## Screening crystals that contain cadmium for a given bulk modulus

Which of 14 crystals that contain cadmium has a bulk modulus of 88 GPa, within 5 GPa? To answer this, the bulk modulus is computed with PBEsol, using Quantum ESPRESSO, for one candidate at a time.

The following table summarizes the formation energy of the candidates, as obtained in earlier calculations.

| candidate | formation energy (eV/atom) |
|---|---|
| CdTiO3 (R-3) | -2.358 |
| SrCdF4 (R-3m) | -3.048 |
| Ca3Cd2Hg (P-3m1) | -0.449 |
| ZnBe2CdO4 (Pm) | -1.879 |
| LiMgCdPd (F-43m) | -0.456 |
| Cd3PbTe4 (P-43m) | -0.265 |
| K2CdH4 (I4/mmm) | -0.140 |
| Zn2Cd2SeS3 (P3m1) | -0.664 |
| Al2CdS4 (spinel) | -1.012 |
| MgCdGe2O6 (R3) | -1.868 |
| Mg2ZnCdO4 (P4mm) | -1.920 |
| AlCdSbSe (R3m) | -0.373 |
| ZnCdTe2 (R3m) | -0.360 |
| Cd3Te2S (P3m1) | -0.411 |

The choice is guided by earlier results for crystals that contain cadmium, in which a higher formation energy was mostly accompanied by a lower bulk modulus.

The search begins with LiMgCdPd, and the calculation gives 77 GPa. Because the last result is too low, the search moves to a crystal with a lower formation energy, namely Zn2Cd2SeS3 (-0.664 eV/atom). The result is 65 GPa. The result for Zn2Cd2SeS3 moved away from the target, against the rule of thumb, so the formation energy is not the only factor that matters. The search continues. Since the result is below the target, a crystal with a lower formation energy is chosen next. This is Al2CdS4, whose formation energy is -1.012 eV/atom, and its result is 87 GPa. This is close enough to the target of 88 GPa, and the search among the crystals ends here.